### ZrNb3C4 (R-3m): locating a target density as a function of biaxial strain in the (0001) plane

The biaxial strain in the (0001) plane at which the density of ZrNb3C4 (R-3m) reaches 7.140 g/cm³, within 0.030 g/cm³, is determined from PBE calculations performed with VASP. Calculations were restricted to -3, -1.5, 0, +1.5 and +3 %.

The search is started at 0 %, where 7.439 g/cm³ is obtained. Because stretching a crystal usually lowers its density and the current value was too high, +3 % was chosen for the next run, giving 7.148 g/cm³. The target of 7.140 g/cm³ is thus met within the tolerance, and no further runs were required.